Which of the 10 crystals with the spinel structure reaches a lattice parameter a of 9.16 Å, within 0.08 Å? We answer this by calculating candidates one at a time with LDA in SIESTA 5.4.2. The following table lists the mean atomic mass of each candidate, known before the search.

```
candidate  mean atomic mass (u)
NiRh2S4                    56.1
CdRh2O4                    54.6
Co2NiS4                    43.5
Al2CdSe4                   68.9
Na2LiF4                    18.4
ZnRh2O4                    47.9
Co2CuS4                    44.2
LiAu2F4                    68.1
CuRh2Te4                  111.4
LiAg2F4                    42.7
```

Within crystals with the spinel structure, earlier results link a higher mean atomic mass to a larger lattice parameter a in most cases. This relation shapes the choice of candidates.

For the first candidate, Co2CuS4, the result is 9.29 Å. The target lies lower, so we went to a crystal with a lower mean atomic mass: LiAg2F4, at 42.7 u, which gives 9.01 Å. Since the value is too low, we picked Co2NiS4, which has a higher mean atomic mass of 43.5 u. The result is 9.15 Å. This is within the tolerance, so this crystal is the one sought.